Which of the crystals of three elements reaches the wanted density of states at the Fermi level?

Our aim is a crystal with a density of states at the Fermi level of 0.60 states/eV per atom, within 0.01 states/eV per atom, among 8 crystals of three elements. We calculate candidates one after the other with revPBE in SIESTA. The crystal structures come from an earlier relaxation with PBEsol.

Each candidate comes with a known mean atomic mass, listed below.

| candidate | mean atomic mass (u) |
|---|---|
| ZrTaSi2 (R-3m) | 82.1 |
| TaNbSi2 (R-3m) | 82.5 |
| TaVSi2 (R-3m) | 72.0 |
| NiSbO3 (P4mm) | 45.7 |
| HfTaSi2 (R-3m) | 103.9 |
| TiTaSi2 (R-3m) | 71.2 |
| CrSbO3 (P4mm) | 44.4 |
| CoSbO3 (P4mm) | 45.7 |

Among crystals of three elements, a higher mean atomic mass mostly goes with a higher density of states at the Fermi level, according to earlier results. The search uses this to pick candidates.

For CrSbO3, the first candidate, we get 0.12 states/eV per atom. Too low. We therefore turn to TaNbSi2, whose mean atomic mass is higher at 82.5 u, and obtain 0.60 states/eV per atom. The result identifies this crystal as the one sought, which completes the search.